NbB2 (P6/mmm): dependence of the product of resistivity and mean free path on pressure

Target: a product of resistivity and mean free path of 5.99 ×10⁻¹⁶ Ω m² (tolerance 0.01 ×10⁻¹⁶ Ω m²) for NbB2 (P6/mmm), adjusted through the pressure. Method: PBEsol, the unnamed code. Within this data set, the setting takes the values 0, 2, 4 and 6 GPa only.

At 0 GPa, the first calculation yields 6.06 ×10⁻¹⁶ Ω m². A value that is too high at the very end of the range leaves only the settings on one side to be tried, and the search accordingly moved to 2 GPa, where the result was 6.01 ×10⁻¹⁶ Ω m². The target has not yet been reached in this direction. A run further on, at 4 GPa, gives 5.98 ×10⁻¹⁶ Ω m². This meets the target within the tolerance, so the search terminates. An interpolation between the runs gives about 3.33 GPa as the setting for exactly 5.99 ×10⁻¹⁶ Ω m².